Goal: find one of 13 films that contain sulfur with a work function of 4.032 eV, within 0.050 eV. Candidates are calculated one by one with PBEsol in VASP. For each candidate, the mean nearest-neighbour distance is known from earlier calculations. The table shows these values.

| candidate | crystal structure | film | mean nearest-neighbour distance (Å) |
|---|---|---|---|
| Mo3Si3S2O10(100) | – | 10 Å, S at the surface | 1.86 |
| NiS(101) | P4_2/mmc | 14.2 Å | 2.12 |
| Co3Te4S2(010) | – | 9 Å, S at the surface | 2.37 |
| PbSnS2(100) | C2/m | 14.4 Å | 2.76 |
| CsCoCuS2(100) | I-4m2 | 3.8 Å | 2.38 |
| CrAgS2(11-20) | R3m | 5.2 Å | 2.31 |
| CsRbPt3S4(110) | Fmm2 | 8.3 Å | 2.54 |
| HfSO(100) | – | 7 Å, S at the surface | 2.17 |
| PtS2(001) | Pnnm | 9.2 Å | 2.25 |
| Ru2SnSeS2(010) | Pc | 18.1 Å | 2.34 |
| CeBiS2O(100) | P4/nmm | 8.0 Å | 2.46 |
| LiNiSO(11-20) | R3m | 9.1 Å | 1.96 |
| Re2Te3S(001) | – | 13 Å, S at the surface | 2.51 |

In earlier results for films that contain sulfur, the mean nearest-neighbour distance and the work function mostly move in opposite directions. A larger mean nearest-neighbour distance points to a smaller work function. This guides the search. The search begins with Ru2SnSeS2(010), which gives 4.366 eV. This is too high. So a crystal with a larger mean nearest-neighbour distance is next: Re2Te3S(001), with 2.51 Å. It gives 4.970 eV. The result for Re2Te3S(001) moved away from the target, against the rule of thumb. So mean nearest-neighbour distance is not all that counts. The search goes on. With the value too high, PbSnS2(100) is chosen next for its larger mean nearest-neighbour distance of 2.76 Å. The calculation returns 4.049 eV. This crystal meets the target of 4.032 eV. The search ends here.